We now ask at which biaxial strain in the (0001) plane the mean nearest-neighbour distance of MoS2 (P6_3/mmc) reaches 2.413 Å, to within 0.001 Å, and we answer this with calculations using PBE+D3(BJ) in GPAW. The calculations, however, can be carried out only at -2, -1, 0, +1 and +2 %, so any answer has to come from among these settings.

Starting at 0 %, we obtain 2.399 Å.

To correct a value that is too low, we use the fact that stretching a crystal usually moves its atoms apart. It points to +2 % as the next setting, for which we find 2.414 Å.

This meets the target of 2.413 Å within the tolerance, which brings the search to an end.